The aim is to find, among 14 crystals of four elements, one with a minimum direct gap of 0.795 eV to within 0.100 eV. I compute the minimum direct gap for one candidate at a time using r2SCAN+D4 in VASP. Before these calculations, I relaxed the crystal structures with a different method, r2SCAN+D3(BJ).

For guidance, the table below gives the known mean atomic mass of each candidate.

| candidate | mean atomic mass (u) |
|---|---|
| Na4SrTe2F2 (P4/mmm) | 52.53 |
| BiSbTeSe2 (R3m) | 123.26 |
| Bi3SbTe4S2 (Cm) | 132.32 |
| Sb2TeSeS (R3m) | 96.43 |
| AlGa2BAs4 (Pmm2) | 59.62 |
| GaIn3Te2Se2 (P3m1) | 103.42 |
| Sb4Te3Se2S (Cm) | 105.98 |
| Bi2Sb4Te8Se (Cm) | 133.65 |
| Bi2Sb2Te5Se (Pm) | 137.85 |
| GaInSeS (Cm) | 73.89 |
| AgBiPCl (R3m) | 95.82 |
| La2SeCl2F2 (R-3m) | 66.53 |
| BiSb3Te5Se (Cm) | 129.12 |
| MgCdH4O4 (C2/m) | 20.47 |

I guide the selection by a trend seen in earlier results for crystals of four elements: a higher mean atomic mass mostly comes with a smaller minimum direct gap.

1. A first calculation for Sb4Te3Se2S yields 0.253 eV.
2. The result falls short of the target. I therefore choose Sb2TeSeS, whose mean atomic mass is lower at 96.43 u, and obtain 0.787 eV.

This crystal is the one sought, as its value is close enough to 0.795 eV to meet the tolerance.